Which of these 12 crystals of space group P4/mmm reaches a density of 10.52 g/cm³ (within 0.50 g/cm³)? We check one candidate after another with PBE calculations in ABINIT 10.8.3. We already have the mean atomic mass for each candidate, so we list it here:

| candidate | mean atomic mass (u) |
|---|---|
| TiO | 32 |
| NbRh | 98 |
| LiO | 11 |
| CoP | 45 |
| TiRh | 75 |
| ScB | 28 |
| TiSe2 | 69 |
| TaS2 | 82 |
| NbIr | 143 |
| FePt | 125 |
| OsTe | 159 |
| CuAu | 130 |

For crystals of space group P4/mmm, earlier results suggest that the mean atomic mass and the density tend to rise together: a higher mean atomic mass mostly means a higher density. That guides which candidate to try.

1. We start with CuAu, which gives 14.45 g/cm³.
2. That is too high. The next candidate, NbRh, has a lower mean atomic mass (98 u) and gives 10.26 g/cm³.

The result falls inside the tolerance, so this crystal is the one we were after.